Among 8 crystals that contain silver, we look for one whose volume per atom comes to 13.581 Å³, with a tolerance of 0.300 Å³. We compute the volume per atom candidate by candidate, using PBEsol in VASP. The table below lists the known mean atomic mass of each candidate.

```
candidate,mean atomic mass (u)
Ni3AgN (Pm-3m),59.6
MgAlAg2 (Heusler),66.8
AgAsSe2 (R3m),85.2
InAg3 (P-6m2),109.6
CuAg2Pb (Pmn2_1),121.6
Ni4CuAgSn2 (P4/mmm),80.5
Ga2Cu3Ag (P3m1),73.0
In4Ag3Sn (P4mm),112.7
```

Earlier results for crystals that contain silver show that those with a higher mean atomic mass mostly have a larger volume per atom. I use this to guide the choice. The first candidate is Ni3AgN, and its volume per atom is 10.709 Å³. The value falls short of the target. We therefore try Ni4CuAgSn2, which has a higher mean atomic mass of 80.5 u, and obtain 13.475 Å³. This matches 13.581 Å³ within the tolerance, so the search ends here after two runs.